At what biaxial strain in the (110) plane does the in-plane stress of NbAs (I4_1md) reach 3.643 GPa, within 0.800 GPa? We answer this with PBEsol calculations in CP2K. Runs are limited to -2, -1, +1 and +2 %, and no intermediate settings are available.

The initial calculation at -1 % yields -4.203 GPa. Physically, more stretching needs more tensile stress. As the value so far is too low, the next run was made with +2 %, which yields 7.045 GPa.

The last two results define a straight line that meets the target at about +1.1 %. At +1 %, the nearest setting available, the value is 3.735 GPa. The target value is thus reached within the tolerance, and the search ends at this point.